### A chosen volume per atom for ZrTiN2 (R-3m), reached by varying the biaxial strain in the (0001) plane

At which biaxial strain in the (0001) plane does the volume per atom of ZrTiN2 (R-3m) reach 10.19 Å³, within 0.02 Å³? Calculations with LDA in GPAW 26.7.0 should answer this. The choice is limited to -1, 0, +1 and +2 %. Settings in between can't be run.

The first run, at +2 %, gives 10.54 Å³.
The value so far is too high. Since stretching a crystal usually gives it more volume, the next setting to try is 0 %. It gives 10.30 Å³.
The linear estimate from the last two runs is about -0.9 %. The closest available setting is -1 %, and it gives 10.18 Å³.
This meets the target, and we stop.